**Pressure as a control parameter for the lattice parameter c of TaCo6Mo (P4/mmm)**

At which pressure does the lattice parameter c of TaCo6Mo (P4/mmm) reach 3.559 Å, within 0.002 Å? This section answers the question with PBEsol calculations in VASP. Calculations are available only at 0, 2.5, 5, 7.5 and 10 GPa.

A first calculation at 2.5 GPa yields 3.551 Å. It is known that pressure usually shortens the lattice parameters. Given a result that is too low, the search continued with 0 GPa, which gave 3.559 Å. This lies within the tolerance, and the search ends after two runs.